Volume per atom as a selection criterion within crystals that contain titanium

This section describes a search among 11 crystals that contain titanium for a volume per atom of 11.1 Å³, within a tolerance of 0.3 Å³. Each candidate was calculated in turn with PET-MAD-S 1.6 as implemented in UPET.

The mean atomic mass of every candidate is known in advance and is listed below.

| candidate | mean atomic mass (u) |
|---|---|
| CsTiTlBr6 (P3m1) | 96.1 |
| Zr2TiN3 (C2/m) | 45.4 |
| TiMo4 (Fmmm) | 86.3 |
| Hf2TiGeO8 (P2) | 50.5 |
| LaTiO3 (cubic perovskite) | 47.0 |
| Ti2IrMoSi4 (Pm) | 62.0 |
| TiAs (rock salt) | 61.4 |
| HfTiSn2O6 (Amm2) | 56.0 |
| ZrTi5N6 (C2/m) | 34.6 |
| ZrTi2VSi8 (Amm2) | 38.5 |
| ZrHfTiN3 (P2_1/m) | 59.9 |

Among crystals that contain titanium, a higher mean atomic mass mostly goes with a larger volume per atom, according to earlier results. This guides which candidate to try next.

1. For the first candidate, TiAs, the calculation yields a volume per atom of 17.4 Å³.
2. This is above the target, so we turned to LaTiO3, whose mean atomic mass of 47.0 u is lower. Its result is 12.1 Å³.
3. A linear estimate from the last two results places the target near a mean atomic mass of 44.3 u. The closest remaining candidate is Zr2TiN3, at 45.4 u, which gives 11.3 Å³.

This crystal is the one we were looking for, and the search ends here.